For Al2SbAs (P-4m2), the share of As replaced by P is varied until the calculated density equals 3.908 g/cm³ within 0.020 g/cm³. All runs use PET-MAD-S 1.6 in UPET. Calculations are available only at the following settings: 0, 25, 50, 75 and 100 %.

At 75 %, the initial run gives 3.605 g/cm³. The value is too low, and one run alone does not indicate the direction of change. A second run at 100 % gives 3.471 g/cm³. The linear estimate based on the last two runs is approximately 18 %. The closest setting that can be used is 25 %, and it yields 3.860 g/cm³. The direction was correct but the step too short. Continuing to 0 % gives 3.982 g/cm³. No setting is found. The target of 3.908 g/cm³ falls between the results of 0 % and 25 %, which are adjacent settings, and neither is within the tolerance. The result for 25 %, 3.860 g/cm³, is the closer of the two. Linear interpolation gives about 15 % as the setting that would meet the target.